Worked exercise: using MS2 in VASP, determine the strain along [0001] under uniaxial stress for which the Fermi velocity of AuPt (WC type) equals 7.47 ×10⁵ m/s to within 0.02 ×10⁵ m/s. The settings at which a run can be made are -1, -0.5, 0, +0.5 and +1 %, and none besides.

The first run, at 0 %, gives 7.24 ×10⁵ m/s.

We are below the target, but with only one point we cannot say which way to move. A run at +0.5 % gives 7.37 ×10⁵ m/s.

A straight line through the last two runs reaches the target at about +0.88 %. The nearest available setting is +1 %, which gives 7.48 ×10⁵ m/s.

That result is close enough to the target of 7.47 ×10⁵ m/s, and the search ends after three runs.